**Selecting among crystals that contain iridium by volume per atom**

The task is to find a crystal with a volume per atom of 15.138 Å³, within 0.100 Å³, among 11 crystals that contain iridium. Each candidate is calculated separately with PBE in VASP 6.6.1. The mean atomic mass of every candidate is already known. The table lists it.

```
candidate,mean atomic mass (u)
IrW (Pmma),188
AlCuIr (Fmmm),94
Al4Ni2IrRu (R-3m),65
Mn2FeIr (Heusler),89
Ir2Si (P6_3/mmc),138
Y4MgScIr2 (R-3m),101
NiIr3Si8 (Pmmm),72
Co3Ir (P6_3/mmc),92
BaIrO3 (cubic perovskite),76
NiIr3Si4 (R3),93
PdIr3SiGe (Pmma),131
```

For crystals that contain iridium, previous results link the two properties. A higher mean atomic mass usually comes with a larger volume per atom. This guides the choice.

The search starts with BaIrO3. The result is 13.611 Å³.

This is too low, so a crystal with a higher mean atomic mass comes next. It is AlCuIr, with a mean atomic mass of 94 u, and it gives 14.195 Å³.

The last two results define a straight line. It reaches the target at a mean atomic mass of roughly 123 u, so PdIr3SiGe, at 131 u, is next. Its value is 14.586 Å³.

A linear estimate gives a mean atomic mass of about 183 u for the target. Of the candidates left, IrW lies closest, at 188 u. It gives 15.171 Å³.

With this result the target is met within the tolerance. This crystal is the answer, and the search took four runs.